**Search over biaxial strain in the (0001) plane for a target band gap in Al2InN3 (P3m1)**

The target is a band gap of 0.805 eV for Al2InN3 (P3m1), with a tolerance of 0.020 eV. We vary the biaxial strain in the (0001) plane and compute each setting with PBEsol in VASP. The setup permits runs at -4.5, -3, -1.5 and 0 %. No intermediate or further settings enter the calculation.

We start at -1.5 % and obtain 1.058 eV.

The result exceeds the target. We test 0 % to learn which way the value moves and get 1.136 eV.

Since the last step worsens the result, we cross to -4.5 % and find 0.794 eV.

This is close enough to the target of 0.805 eV, and the protocol ends after three runs.

Between the runs, linear interpolation puts the exact value of 0.805 eV near -4.38 %.

The table below lists all runs described above, in the order in which we make them.

| strain (%) | band gap (eV) |
|---|---|
| -1.5 | 1.058 |
| 0 | 1.136 |
| -4.5 | 0.794 |